The aim is to find the biaxial strain in the (001) plane at which HfTiNb2C4 (C2/m) attains a volume per atom of 10.946 Å³, to within 0.040 Å³. Calculations with PBEsol in Quantum ESPRESSO provide the answer. Runs are available at -1.2, 0, +1.2 and +2.4 % and at no other settings.

Starting at 0 %, we find 11.036 Å³. The current result is too high, and stretching a crystal usually gives it more volume. The next run therefore uses -1.2 % and yields 10.839 Å³. The neighbouring settings -1.2 % and 0 % give results on either side of 10.946 Å³, but neither falls within the tolerance. The closer of the two is 0 %, with 11.036 Å³. A straight line between the two results reaches the target at about -0.5 %.